Calculations with PET-MAD-S 1.6 in UPET 0.3.1 are used to determine the biaxial strain in the (10-10) plane at which CuAuSn2 (P-3m1) reaches a volume per atom of 21.24 Å³, allowing a deviation of 0.04 Å³. Calculations are available only at -1.5, 0, +1.5 and +3 %, so the answer can be given only in terms of these settings.

The first run, at 0 %, gives 20.71 Å³. The present value is too low. Given that stretching a crystal usually gives it more volume, the appropriate step is towards +1.5 %, and the run at that setting returned 20.96 Å³.

A linear estimate from the two latest runs gives about +3.2 % for the target, and the nearest available setting, +3 %, produces 21.23 Å³. No further calculation is required, as this result already lies within the tolerance.